Problem: at which strain along [0001] under uniaxial stress does the band gap of AlBiO3 (R3c) reach 4.109 eV, to within 0.008 eV? This is answered by calculations with HSEsol in VASP. The geometries used here come from relaxations with PBEsol. The runs are restricted to -2.4, -1.2, 0, +1.2 and +2.4 %, and no other settings are available.

Starting at 0 %, the calculation gives 4.087 eV. This is too low, and one run does not show which way to go, so a second run is made at -2.4 %. It gives 3.891 eV. The last step went the wrong way, so we go to +1.2 %, on the other side. It gives 4.126 eV. The search ends without a match. Settings 0 % and +1.2 % sit next to each other and bracket 4.109 eV, but both miss the tolerance. Of the two, +1.2 % comes closest with 4.126 eV. Interpolating linearly gives an estimate of about +0.7 % for the target.